Among 9 crystals of space group P3m1, we look for a minimum direct gap of 0.672 eV, within 0.040 eV. The minimum direct gap of each candidate is calculated in turn, with PBEsol in SIESTA 5.4.2.

Before starting, it helps to look at what is already known. The formation energy of each candidate has been calculated before and is given below.

```
candidate    formation energy (eV/atom)
Al2BAsP2                         -0.290
Zn6Cd2Se3S5                      -0.682
MgCdHgSe3                        -0.678
LaAlO3                           -2.844
Zn3CdTeS3                        -0.585
SiGe5                             0.010
Mg3Zn2CdSe6                      -0.894
GePbC2                            1.119
SnC                               0.822
```

Among crystals of space group P3m1, a higher formation energy has mostly gone with a smaller minimum direct gap in earlier results. This tells us where to look first.

For MgCdHgSe3, our first candidate, the calculation gives 0.381 eV. Too low. We therefore choose Mg3Zn2CdSe6, with a lower formation energy of -0.894 eV/atom, and obtain 1.318 eV. Since we are above the target, we move to a higher formation energy. The candidate is Zn6Cd2Se3S5 (-0.682 eV/atom), and it gives 0.884 eV. After three runs, the search ends without a match. The results so far, together with the rule that guided the search, place the wanted crystal at a formation energy between -0.682 eV/atom and -0.678 eV/atom, but none of the untried candidates falls in that range. The closest result was that of Zn6Cd2Se3S5, at 0.884 eV.